The aim is to find which of 10 crystals of space group P4/nmm has a density of 8.82 g/cm³, within 0.20 g/cm³. The density is calculated for one candidate at a time with optB86b-vdW in VASP 6.6.1.

The mean atomic mass is already known for every candidate and is listed below.

| candidate | mean atomic mass (u) |
|---|---|
| NaMgAs | 40.7 |
| NiRu2 | 86.9 |
| NaZnSb | 70.0 |
| TiAl | 37.4 |
| GeO | 44.3 |
| PbO | 111.6 |
| Co2Ni | 58.9 |
| SnO | 67.4 |
| TiNi | 53.3 |
| WO3 | 58.0 |

Earlier results for crystals of space group P4/nmm show that those with a higher mean atomic mass mostly have a higher density. This guides the choice of the next candidate.

For the first candidate, NaMgAs, the density comes out as 2.96 g/cm³. The result is too low, so the next candidate has a higher mean atomic mass: NiRu2, at 86.9 u. It gives 11.39 g/cm³. Fitting a straight line to the last two points gives a target mean atomic mass near 72.8 u. NaZnSb, with 70.0 u, is the nearest candidate left and gives 4.78 g/cm³. Result of the search: no match. To meet the target of 8.82 g/cm³, the wanted crystal should have a mean atomic mass between 70.0 u and 86.9 u, judging from the computed values and the rule used to choose candidates. No untried candidate lies in this range. The best result was 11.39 g/cm³, for NiRu2.